Here we search 10 crystals of three elements for a mean nearest-neighbour distance of 2.137 Å within 0.030 Å. We run PBE calculations in the unnamed plane-wave code, one candidate after the other. Here are the candidates together with their known mean atomic mass.

```
candidate  structure  mean atomic mass (u)
CdPbS2          R-3m                 95.93
AlIn3P4        P-43m                 61.92
W2SiC           R-3m                101.94
TaWN2           Pmm2                 98.20
Ti2NbN3         C2/m                 38.44
TaSiGe          I4mm                 93.89
NbMo3N4         C2/m                 54.60
Ag3Br2F        P-3m1                 83.74
Ag5PdSn2        Pmm2                110.40
Fe2NiSn         Ama2                 72.27
```

We can use what is known about crystals of three elements. In earlier results, those with a higher mean atomic mass mostly had a larger mean nearest-neighbour distance, and we choose the next candidate accordingly. For Ag5PdSn2, our first candidate, the calculation gives 2.908 Å. Too high. We therefore choose NbMo3N4, with a lower mean atomic mass of 54.60 u, and obtain 2.176 Å. The result is above the target, so the next candidate should have a lower mean atomic mass. We take Ti2NbN3, whose mean atomic mass is 38.44 u, and get 2.132 Å. That is within the tolerance, so this crystal is the one we wanted.